For ZrGePb2N4 (Cm), the pressure is varied until the band gap comes within 0.020 eV of 1.710 eV, with each setting calculated in GPAW at the PBE level. The geometries are those obtained from an earlier relaxation with PBEsol. No setting other than 0, 5, 10, 15 and 20 GPa can be used in a run.

A first calculation at 15 GPa yields 1.502 eV.
With the value too low and the direction unknown, the next run is placed at 10 GPa, where 1.570 eV is found.
A straight line through the last two runs reaches the target at about −0.3 GPa. The nearest available setting, 0 GPa, is used next and gives 1.775 eV.
From a linear estimate based on the last two results, the target is expected near 3.2 GPa. The closest setting that can be used is 5 GPa, where 1.662 eV is obtained.
Neither 0 GPa nor 5 GPa gives a result within the tolerance, although the target of 1.710 eV lies between their results and no setting exists between them. The nearest result is 1.662 eV, obtained for 5 GPa. By straight-line interpolation, the target would be reached at about 2.9 GPa.